### Locating the biaxial strain in its plane at which In2BrCl (single layer) attains a prescribed mean nearest-neighbour distance

Calculations with PBEsol in Quantum ESPRESSO are used to determine the biaxial strain in its plane at which In2BrCl (single layer) attains a mean nearest-neighbour distance of 2.859 Å, to within 0.001 Å. Runs are possible at no settings other than 0, +1, +2 and +3 %, so the question can be answered only to within the spacing of this set.

We begin at 0 %, where the calculation gives 2.878 Å. The search began at an end of the available settings, where the result proved too high. With every remaining option on the opposite side, the natural next step was +1 %, and it produced 2.869 Å. On a linear estimate based on the last two runs the target lies at roughly +2.1 %. Of the settings available, +2 % comes closest, and there the result is 2.859 Å. The result falls within the tolerance of the target, and the search is complete after three runs.